For Ag (fcc), we want a volume per atom of 15.71 Å³ (within 0.10 Å³) and ask which share of Ag replaced by Pt gives it. Calculations with SevenNet-l3i5 in SevenNet were used to find out. The calculations could be done at 0, 25, 50, 75 and 100 % only.

We started at 0 % and got 18.07 Å³. The value from the first run, at the extreme setting, was too high. With only one direction left to go, we moved on to 50 %. This run gave 16.80 Å³. A linear estimate based on the last two runs gives about 93 %. We ran 100 %, as close to that as possible, and obtained 15.73 Å³. That is within the tolerance, so the search stops here.

The table below lists all the runs described above, in the order in which they were made.

```
share replaced (%)  volume per atom (Å³)
0                                  18.07
50                                 16.80
100                                15.73
```